**Screening of crystals that contain gallium for a target band gap**

The search concerned 14 crystals that contain gallium. A band gap of 0.46 eV, with a tolerance of 0.10 eV, was to be found, and the candidates were calculated one at a time at the rev-vdW-DF2 level with VASP. Structural relaxation had been performed with r2SCAN before the calculations reported here. The mean atomic mass, already known for each candidate, is listed in the following table.

| candidate | mean atomic mass (u) |
|---|---|
| MgGa2O4 (R3m) | 32.5 |
| ScGaO3 (P6_3/mmc) | 32.5 |
| GaSb (wurtzite) | 95.7 |
| GaInCu2S4 (I-4) | 55.0 |
| Cs2AlGaS4 (C2) | 61.3 |
| MgAlGaO4 (Cm) | 26.4 |
| Ga2InBN4 (P3m1) | 40.1 |
| Ga2BP3 (P3m1) | 40.5 |
| GaInCu2Te4 (I-4) | 102.8 |
| Ga6SbP5 (P3m1) | 57.9 |
| GaInCu2Se4 (I-4) | 78.4 |
| Ga3AlAs4 (P3m1) | 67.0 |
| AlGa3InSb5 (R3m) | 96.0 |
| GaAs (wurtzite) | 72.3 |

Earlier results for crystals that contain gallium show that those with a higher mean atomic mass mostly have a smaller band gap. This is used to guide the choice of candidates.

Ga2BP3 was calculated first, yielding a band gap of 0.89 eV. The value exceeds the target. Accordingly, GaInCu2S4, whose mean atomic mass is higher at 55.0 u, was calculated next and yielded 0.42 eV. This crystal is therefore the one that was sought, and the search is ended.